ScGe2BiTe5 (P3m1): the biaxial strain in the (0001) plane that gives a chosen volume per atom

Search over biaxial strain in the (0001) plane for ScGe2BiTe5 (P3m1). Target volume per atom: 28.925 Å³ within 0.060 Å³. Each run is an r2SCAN+rVV10 calculation in VASP. The choice is limited to -3, -2, -1 and 0 %. Runs at other settings are not possible.

The search starts at 0 %, which gives 29.668 Å³. Current value: too high. Since stretching a crystal usually gives it more volume, the search moves toward −1 %. The run at −1 % gives 29.300 Å³. Drawing a straight line through the two latest runs points to about −2.0 %. So the next run is at −2 %, which gives 28.929 Å³. The target was 28.925 Å³. This result is within the tolerance. No further runs are needed.